This brief searches 8 crystals that contain caesium for one whose band gap is 2.16 eV, to within 0.10 eV. Each candidate is calculated in turn with PBEsol, using ABINIT 10.8.3.

The formation energy of each candidate is known from earlier calculations and is listed below.

| candidate | formation energy (eV/atom) |
|---|---|
| Cs4Hg2Te3S (Pm) | -0.7735 |
| Cs2Pb2I3Cl3 (P-4m2) | -1.3250 |
| Cs3BiSbBr9 (P3m1) | -1.3676 |
| CsI (rock salt) | -1.7182 |
| CsGeBrCl2 (P4/mmm) | -1.3509 |
| CsSrBr3 (Pnma) | -2.1663 |
| CsMo2BO8 (P-3m1) | -1.8664 |
| Cs2BiSbO4 (P1) | -1.4314 |

For crystals that contain caesium, earlier results suggest that the formation energy and the band gap tend to move in opposite directions. Candidates with a higher formation energy are therefore expected to have a smaller band gap.

First in line is CsI, with a calculated value of 3.91 eV.

Since the value is too high, we turn to Cs2Pb2I3Cl3, with a higher formation energy of -1.3250 eV/atom. The result is 1.46 eV.

A linear estimate from the last two results places the target near a formation energy of -1.4373 eV/atom. The closest remaining candidate is Cs2BiSbO4 (-1.4314 eV/atom), which yields 2.18 eV.

This crystal meets the target within the tolerance, which ends the search after three runs.